The aim is to find the strain along [0001] under uniaxial stress at which the band gap of SiSnC2 (P6_3mc) reaches 1.130 eV, within 0.006 eV. Calculations with LDA in FLEUR MaX-R8.1 are used to answer this. All crystals were first relaxed with PBE, and the calculations were then performed on the relaxed structures. Runs can be performed at -1.5, -1, -0.5 and 0 %, and at no settings in between.

Starting from 0 %, the first result is 1.080 eV.

The opening run sat at one end of the available settings, and the value it produced was too low. The remaining candidates all lie on one side, so -1 % comes next. Its result is 1.140 eV.

Since the results at -1 % and 0 % bracket the target, -0.5 % is tried next and yields 1.111 eV.

Both neighbouring settings, -1 % and -0.5 %, miss the tolerance, although the target of 1.130 eV lies between their results. The search therefore reports -1 % as the closest, with 1.140 eV. Interpolating linearly between the two results gives an estimate of about -0.83 %.